This section determines the biaxial strain in the (001) plane at which the volume per atom of ZrHfO4 (Pmmn) equals 10.551 Å³ to within 0.030 Å³, using LDA calculations in VASP 6.6.1. Calculations can be carried out only at -1.6, -0.8, 0, +0.8 and +1.6 %.

A first calculation at 0 % gives 10.669 Å³. The current value is too high. It is known that stretching a crystal usually gives it more volume. The search therefore moves to -1.6 %, which yields 10.410 Å³. From a linear estimate based on the last two runs, the target lies at about -0.73 %. The next run is therefore made at -0.8 %, the nearest available setting, and gives 10.538 Å³. With this result inside the tolerance, the search ends.